Using PBEsol in GPAW, I searched for the biaxial strain in the (001) plane that brings the volume per atom of Ba3TiAl2O8 (Cm) to 14.564 Å³, within 0.010 Å³. The available settings are -1, -0.5, 0, +0.5 and +1 %. No runs are possible between or beyond these values.

I started at 0 %, which gave 14.632 Å³. The current value is too high. Stretching a crystal usually gives it more volume, so I chose -1 % as the next setting. It gave 14.504 Å³.

A linear estimate from the last two runs points to about -0.53 %. I used -0.5 %, the closest available setting, and it gave 14.568 Å³. Since this lies within the tolerance, no further runs were needed. The search took three runs in total.